Which of 8 single layers has an electron affinity of 5.585 eV, within 0.080 eV? The electron affinity is calculated with revPBE in GPAW, one candidate at a time. PBE+D3(BJ) was used beforehand to relax the crystal structures.

From earlier calculations, the band gap is known for every candidate:

| candidate | band gap (eV) |
|---|---|
| HfTiN2Cl2 | 1.1 |
| MoS2 | 1.8 |
| WSe2 | 1.7 |
| ZrSeS | 0.8 |
| Hf2TiSnS8 | 0.6 |
| WMoSe4 | 1.5 |
| ZrSnS4 | 0.2 |
| ZrHf3S8 | 1.2 |

The choice is guided by earlier results for single layers: those with a larger band gap mostly have a smaller electron affinity.

First, WSe2 is calculated, giving 3.305 eV. Hf2TiSnS8 follows, as its band gap of 0.6 eV is smaller and the last result was too low. The result is 5.638 eV. With the target of 5.585 eV met within the tolerance, this crystal is the one that was looked for.